### Elastic constant C33 among crystals of space group P-31m

Which of 13 crystals of space group P-31m has an elastic constant C33 of 244.8 GPa, within 30.0 GPa? The elastic constant C33 is calculated for one candidate at a time, with SevenNet-l3i5 in SevenNet.

Each candidate has a known formation energy from earlier calculations. See the table.

```
candidate	formation energy (eV/atom)
CdPbSb4O12	-1.4091
Zr10AlIn6Sn	-0.3520
Ta5MoN6	-0.8573
Sc6O	-0.9628
Ag2Pd7	-0.0358
Ta5CrN6	-0.8027
Ta5WN6	-0.8208
Zr10AlSi6Sn	-0.6754
ZnPbSb4O12	-1.3994
SrSb2O6	-1.9240
Zr10AlCd6Sn	-0.1429
SrBi2O6	-1.3692
SrPbSb4O12	-1.6794
```

Earlier results for crystals of space group P-31m help here. In these, the elastic constant C33 is mostly higher when the formation energy is higher.

1. First candidate: CdPbSb4O12. Result: 102.1 GPa.
2. That is too low. So a crystal with a higher formation energy is next: Sc6O, with −0.9628 eV/atom. It gives 183.1 GPa.
3. The last two results give a straight line. The target lies at a formation energy of about −0.6228 eV/atom. Of the candidates left, Zr10AlSi6Sn is closest (−0.6754 eV/atom). It gives 212.7 GPa.
4. From the last two results, a straight line points to a formation energy near −0.3637 eV/atom. Zr10AlIn6Sn is nearest among the rest, at −0.3520 eV/atom. It gives 156.9 GPa.
5. The rule of thumb did not hold for Zr10AlIn6Sn. Its result moved away from the target. The formation energy is not all that counts. The search goes on. With the result too low, the search moved to a higher formation energy: Zr10AlCd6Sn (−0.1429 eV/atom), which gave 160.8 GPa.
6. The result is below the target. We pick a crystal with a higher formation energy. This is Ag2Pd7, at −0.0358 eV/atom. It gives 238.6 GPa.

This is the crystal we were looking for.